Using SCAN in GPAW, the effective hole mass is calculated for one candidate after another, in order to find which of 9 crystals that contain magnesium reaches 1.07 mₑ within 0.02 mₑ. For each candidate, the band gap has already been calculated. The values are as follows.

| candidate | structure | band gap (eV) |
|---|---|---|
| MgSe | rock salt | 2.474 |
| MgZrTlIr | F-43m | 0.857 |
| Mg3TeSe2 | I-4m2 | 2.638 |
| MgSn2SeS2 | I4/mmm | 0.699 |
| MgZrInIr | F-43m | 0.868 |
| Mg2CdAs2 | P-3m1 | 0.594 |
| MgS | rock salt | 3.486 |
| MgPb2SeS2 | I4/mmm | 1.306 |
| MgO | wurtzite | 4.204 |

Earlier results for crystals that contain magnesium show that those with a larger band gap mostly have a larger effective hole mass. This guides the choice of candidates.

For MgPb2SeS2, the first candidate, the calculation gives 0.40 mₑ. As the value falls short of the target, the next candidate should have a larger band gap. This is MgO, at 4.204 eV, which gives 1.08 mₑ. The search is thus complete: this crystal meets the requirement within the tolerance.